Goal: find which of 9 crystals of space group Pbcn has a band gap of 5.492 eV, within 0.100 eV. Candidates are calculated one at a time with PBE in SIESTA 5.4.2. The structures used here had been relaxed with PBEsol. Each candidate's mean atomic mass is known beforehand:

| candidate | mean atomic mass (u) |
|---|---|
| In2O3 | 55.5 |
| TiO2 | 26.6 |
| GeO2 | 34.9 |
| Mo2C | 68.0 |
| SnO2 | 50.2 |
| Al2O3 | 20.4 |
| ZrO2 | 41.1 |
| TaAlO4 | 45.3 |
| Ta2B | 124.2 |

The choice is guided by earlier results for crystals of space group Pbcn: there, a higher mean atomic mass mostly means a smaller band gap.

The first calculation, for Mo2C, gives 0.000 eV. This is too low, so next is a crystal with a lower mean atomic mass: Al2O3, with 20.4 u. It gives 5.533 eV. The target of 5.492 eV is met, and the search ends with this crystal.